For ScInGe2Te5 (P3m1), the pressure is varied until the mean nearest-neighbour distance comes to 2.8417 Å within 0.0040 Å. Method: rev-vdW-DF2, program: VASP. Calculations can be carried out at 0, 1, 2 and 4 GPa and at no other settings.

Run 1, at 0 GPa: 2.8716 Å.
Result so far: too high. It is known that pressure usually brings the atoms closer together. Accordingly, 2 GPa was run next and gave 2.8506 Å.
Further in the same direction, at 4 GPa, a value of 2.8324 Å is found.
No available setting reaches 2.8417 Å within the tolerance. The target falls between the results at 2 GPa and 4 GPa, two neighbouring settings. Of these, 2 GPa is closer, with 2.8506 Å. A linear estimate between the two results places the target at about 3.0 GPa.

The table below lists each run described above, in the sequence in which it was made.

```
pressure (GPa)  mean nearest-neighbour distance (Å)
0                                            2.8716
2                                            2.8506
4                                            2.8324
```